Setting biaxial strain in the (0001) plane so that ZnCdSeS (P3m1) has the wanted volume per atom

PBEsol calculations in SIESTA are used to find the biaxial strain in the (0001) plane at which ZnCdSeS (P3m1) has a volume per atom of 23.150 Å³, to within 0.030 Å³. Only the settings -2.25, -1.5, -0.75 and 0 % are open for runs.

Run 1 at 0 % yields 23.817 Å³. Current value: too high. It is known that stretching a crystal usually gives it more volume. This points to -0.75 % as the next setting, and it gives 23.594 Å³. The last two points put the target near -2.24 % on a straight line. Run at -2.25 %, the nearest available, gives 23.154 Å³. This is within the tolerance, so the search ends.